Calculations with PBE in VASP 6.6.1, one candidate at a time, look for an electron affinity of 7.2 eV within 0.1 eV among 8 films that contain tungsten.

From previous calculations, the candidates have the following mean nearest-neighbour distances:

| candidate | crystal structure | film | mean nearest-neighbour distance (Å) |
|---|---|---|---|
| TiWO4(001) | P2/c | 4.9 Å | 1.88 |
| WMoN2(11-20) | P3m1 | 5.9 Å | 1.97 |
| Zr2WO6(010) | – | 8 Å, W at the surface | 1.97 |
| La2WO6(11-20) | R-3 | 6.4 Å | 2.00 |
| WO3(100) | P4/ncc | 10.7 Å | 1.80 |
| HgWTeO6(100) | P-42_1m | 8.0 Å | 1.87 |
| ZnWO4(001) | P2/c | 10.0 Å | 1.84 |
| Sr2MgWO6(100) | I4/m | 8.4 Å | 2.00 |

Previous results for films that contain tungsten mostly pair a larger mean nearest-neighbour distance with a smaller electron affinity, and candidates are chosen accordingly.

1. ZnWO4(001) first. Its electron affinity comes out as 4.5 eV.
2. Below the target, so a smaller mean nearest-neighbour distance is tried next. WO3(100), at 1.80 Å, gives 7.2 eV.

Match found after two runs: this crystal meets 7.2 eV within tolerance.